### Finding the biaxial strain in the (110) plane that gives CdS (zinc blende) a set volume per atom

The question is which biaxial strain in the (110) plane brings the volume per atom of CdS (zinc blende) to 24.938 Å³, within 0.040 Å³. Each run uses PBEsol in Quantum ESPRESSO. Available settings for runs: 0, +0.75, +1.5 and +2.25 %, and none in between.

Run one: +2.25 %, with 25.241 Å³.

So far the result is too high, and stretching a crystal usually gives it more volume. The search therefore moves to +0.75 %: 24.864 Å³.

The results at +0.75 % and +2.25 % bracket the target. At +1.5 %, between them, the result is 25.049 Å³.

Neither +0.75 % nor +1.5 % gives a result within tolerance of the target, 24.938 Å³, although the target lies between their results. The nearer one is +0.75 % (24.864 Å³). By a straight line between the two, the target would be reached at about +1.05 %.